### Finding a match for a specified density of states near the Fermi level among crystals of space group P3m1 that contain carbon

We searched among 10 crystals of space group P3m1 that contain carbon for one with a density of states near the Fermi level of 0.229 states/eV per atom, within 0.020 states/eV per atom, calculating the density of states near the Fermi level with PW91 in VASP for one candidate at a time.

The known values of the mean atomic mass for the candidates are collected in the following table.

```json
[
  {"candidate": "VSnPbC", "mean atomic mass (u)": 97.22},
  {"candidate": "Si3Ge2C", "mean atomic mass (u)": 40.25},
  {"candidate": "HfMoCO", "mean atomic mass (u)": 75.61},
  {"candidate": "TaSnPbC", "mean atomic mass (u)": 129.72},
  {"candidate": "HfMoCN", "mean atomic mass (u)": 75.11},
  {"candidate": "SiSnPbC", "mean atomic mass (u)": 91.50},
  {"candidate": "TaNbCN", "mean atomic mass (u)": 74.97},
  {"candidate": "HfMoPC", "mean atomic mass (u)": 79.36},
  {"candidate": "TiSnPbC", "mean atomic mass (u)": 96.45},
  {"candidate": "GeSn4C3", "mean atomic mass (u)": 72.94}
]
```

For crystals of space group P3m1 that contain carbon, a higher mean atomic mass has mostly been found alongside a higher density of states near the Fermi level in earlier results, which informed the order in which candidates were examined.

For the first candidate, TiSnPbC, we obtain a density of states near the Fermi level of 0.636 states/eV per atom.

The value exceeds the target, and we therefore selected Si3Ge2C, whose mean atomic mass of 40.25 u is lower. Its calculation gives 0.112 states/eV per atom.

This is below the target, so we turned to a crystal with a higher mean atomic mass, namely TaNbCN (74.97 u), which gives 0.412 states/eV per atom.

As the value lies above the target, the search continued with GeSn4C3, which has a lower mean atomic mass of 72.94 u and gives 0.240 states/eV per atom.

With agreement within the tolerance, this crystal is the one sought, found after four runs.